We look for an elastic constant C44 of 18.3 GPa, within 2.0 GPa, among 10 crystals of space group P3m1. One crystal is calculated at a time. The method is PBEsol, and the program is VASP. For reference, the table gives the mean nearest-neighbour distance of all candidates. The numbers are from earlier calculations.

```
candidate	mean nearest-neighbour distance (Å)
Mg2HgAs2	2.721
AlGa2PN2	2.004
Al5BAs6	2.361
ZnCd2S3	2.421
AlNiCu	2.458
Al2GaNi2	2.413
AlIn3As4	2.565
ScIn2N3	2.122
Ga4SbAs3	2.477
MgCd5Te4Se2	2.727
```

Earlier results for crystals of space group P3m1 show a trend. Those with a larger mean nearest-neighbour distance mostly have a lower elastic constant C44. This trend guides the choice of candidates.

For Al2GaNi2, the first candidate, the elastic constant C44 is 85.3 GPa.

The last result is too high. A larger mean nearest-neighbour distance should help, so MgCd5Te4Se2 (2.727 Å) is calculated. It gives 11.1 GPa.

A straight line through the last two results puts the target at a mean nearest-neighbour distance of about 2.697 Å. Of the crystals left, Mg2HgAs2 comes nearest, with 2.721 Å. It gives 19.1 GPa.

This matches the target of 18.3 GPa within the tolerance. The search ends with this crystal.